### Crystals that contain copper: selection by shear modulus

Sought: a crystal, out of 12 crystals that contain copper, whose shear modulus is within 2 GPa of 96 GPa. Method: PET-OMat-S. Program: UPET. One candidate per run. The candidates and their volume per atom, taken from earlier calculations:

```
candidate          volume per atom (Å³)
Ni3Cu3Sb2 (Pmm2)                  13.70
Cu5SeS4 (R3m)                     18.20
MnCrInCu (P4mm)                   15.95
CoNiCuIr (Pmm2)                   12.03
InCuAgPd (P3m1)                   17.25
TiGa5Cu2 (I4/mmm)                 14.85
Al4CuRu (P4/mmm)                  16.64
CdCuO2 (P3m1)                     14.05
Al3Cu3Ru4 (C2/m)                  13.21
Ca2CuGe (Amm2)                    24.96
CoCuAuSn (P3m1)                   17.47
Ti3Cu (Pm-3n)                     15.55
```

Trend for crystals that contain copper from earlier results: larger volume per atom, mostly lower shear modulus. The search follows this trend. CdCuO2 is taken first. Result: 15 GPa. Since the result falls short of the target, the search turns to CoNiCuIr, whose volume per atom is smaller, at 12.03 Å³. Its result is 97 GPa. This is within the tolerance of the target, so this crystal is the one sought.